**The biaxial strain in the (0001) plane at which AlBN2 (P3m1) attains a prescribed minimum direct gap**

At which biaxial strain in the (0001) plane does AlBN2 (P3m1) reach a minimum direct gap of 3.99 eV, within 0.04 eV? This is answered with PBEsol calculations in Quantum ESPRESSO. Only the settings -4.5, -3, -1.5 and 0 % are available for calculation.

Run 1 is at 0 % and gives 4.77 eV. A value that is too high at the end of the range leaves only one direction open. This was the case for the first run. The next run used −1.5 %. The calculation gave 4.62 eV. The last step went the right way but not far enough. The next run, further on at −3 %, gives 4.33 eV. From a straight line through the last two results, the target lies at about −4.8 %. The next run is at −4.5 % and gives 4.00 eV. The target is met within the tolerance. The search ends with this run.